**Searching crystals that contain yttrium for a target band gap**

To find which of 12 crystals that contain yttrium reaches a band gap of 4.778 eV within 0.200 eV, the candidates are calculated one after another with GPAW at the r2SCAN level.

The mean atomic mass of every candidate is already known and is listed in the following table.

```
candidate     structure  mean atomic mass (u)
Rb2NaYCl6         Fm-3m                  49.6
Y2AlBN4              Cm                  34.0
Y4As2Se3          P-6m2                  82.5
LaYCl6              P-6                  55.1
YZn2InSi2N6          P1                  39.6
YHO2             P2_1/m                  30.5
Y2Zr2O7           Fd-3m                  42.9
YSc5N6             Pmmm                  33.1
Y3InN4             Cmmm                  54.7
Y3Al2          P4_2/mnm                  64.1
YPt3         Cu3Au type                 168.5
YHg2             P6/mmm                 163.4
```

Earlier results for crystals that contain yttrium point to a common trend: where the mean atomic mass is higher, the band gap is mostly smaller. This relation guided the choice of candidates.

The first candidate is Y2AlBN4, whose band gap comes out as 2.169 eV. Since the target is undershot, the next candidate is YHO2, whose mean atomic mass is lower at 30.5 u, and it returns 4.791 eV. As this result meets the target within the tolerance, this crystal is the one being looked for, and the search was complete after two runs.